We look among 12 crystals that contain sulfur for a band gap of 0.75 eV within 0.08 eV, calculating one candidate after another with PBE in the unnamed code.

Known mean atomic mass of each candidate:

<table>
<tr><th>candidate</th><th>structure</th><th>mean atomic mass (u)</th></tr>
<tr><td>Nb2S5</td><td>Cmmm</td><td>49.4</td></tr>
<tr><td>Zr3HfS8</td><td>P-4m2</td><td>59.1</td></tr>
<tr><td>NaBiTeS</td><td>Pmm2</td><td>97.9</td></tr>
<tr><td>ZnCd5SeS5</td><td>P3m1</td><td>72.2</td></tr>
<tr><td>Zn3CdSeS3</td><td>Amm2</td><td>60.5</td></tr>
<tr><td>Cd2HgS3</td><td>Cmc2_1</td><td>86.9</td></tr>
<tr><td>Li2CdSiS4</td><td>I-4</td><td>35.3</td></tr>
<tr><td>Cd8Te3Se4S</td><td>R3m</td><td>101.9</td></tr>
<tr><td>ZnS</td><td>wurtzite</td><td>48.7</td></tr>
<tr><td>Nb2Pd3S8</td><td>Pbam</td><td>58.6</td></tr>
<tr><td>Li3PSe2S2</td><td>P-42_1m</td><td>34.2</td></tr>
<tr><td>PdS2</td><td>Pa-3</td><td>56.8</td></tr>
</table>

In earlier results for crystals that contain sulfur, mean atomic masses and band gaps mostly move in opposite directions, a higher mean atomic mass going with a smaller band gap. This guides the choice.

The first run, for Li3PSe2S2, gives 1.99 eV.

Above the target, so a higher mean atomic mass is needed: Zn3CdSeS3, at 60.5 u, gives 1.01 eV.

Linear estimate from the last two results: mean atomic mass about 67.5 u. Closest remaining: ZnCd5SeS5 at 72.2 u, result 0.72 eV.

The result meets 0.75 eV within the tolerance, and this crystal is the one looked for.